We have 15 crystals that contain zinc. We want one with a shear modulus of 61.92 GPa, give or take 2.00 GPa. Each candidate is calculated in turn with PBEsol in VASP 6.6.1.

For each candidate, earlier calculations provide the formation energy. These values are collected below.

| candidate | structure | formation energy (eV/atom) |
|---|---|---|
| ZnS | rock salt | -0.5443 |
| ZnGa2Se4 | I-4 | -0.6159 |
| ZnInAgTe3 | Cm | -0.2659 |
| MgSc4ZnO8 | F-43m | -3.1919 |
| BaSrZnTeO6 | F-43m | -2.0864 |
| MgZn2Te3 | P-3m1 | -0.3518 |
| ZnCd3Se8 | R-3 | -0.3228 |
| Mg3ZnS4 | P-43m | -1.2522 |
| Mg2ZnCd2Te5 | R3m | -0.5461 |
| MgZnSi2O6 | C2/c | -2.5869 |
| Zn3Ni | Cu3Au type | -0.1699 |
| ZnOsO4 | P2/c | -1.1159 |
| Zn2Cd4Se3S3 | P3m1 | -0.5998 |
| Sr2ZnN2 | I4/mmm | -0.6605 |
| ZnCdSn2As4 | I-4 | -0.1127 |

Among crystals that contain zinc, a higher formation energy mostly goes with a lower shear modulus. Earlier results show this. It guides which candidate to try next.

We calculate ZnS first. Its shear modulus is 50.45 GPa. We are below the target. We pick a crystal with a lower formation energy. That is ZnOsO4, with -1.1159 eV/atom, and it gives 60.62 GPa. The target was 61.92 GPa. This crystal meets it, so the search stops here.